The question is which of 11 crystals of four elements has a Debye temperature of 402.1 K, within 10.0 K. I calculated candidates one at a time using SevenNet-0 in SevenNet. For each candidate, the mean nearest-neighbour distance from earlier calculations is as follows.

```
candidate,structure,mean nearest-neighbour distance (Å)
In3SbAsP,Cm,2.65
Hf2TiNbO8,Pmmm,2.05
MgCd2NiO4,P3m1,2.06
YSc2AlO6,R-3,2.01
NaLiAl2O4,C222_1,1.87
Li2TaBiO6,R3,2.00
TiCo2MoSi2,Pmn2_1,2.38
MnNi5CuPt,Pmmm,2.48
LaCeB4C4,P4/m,1.79
Mg2ZnCd3O6,Cm,2.05
SrHf2PbO6,P4/mmm,2.24
```

In earlier results for crystals of four elements, the Debye temperature is mostly lower when the mean nearest-neighbour distance is larger. This trend guides the choice.

The search starts at MnNi5CuPt, whose Debye temperature is 321.5 K. That is too low, so next is a crystal with a smaller mean nearest-neighbour distance: TiCo2MoSi2, with 2.38 Å. It gives 400.8 K. That is close enough to 402.1 K, so the search ends with this crystal.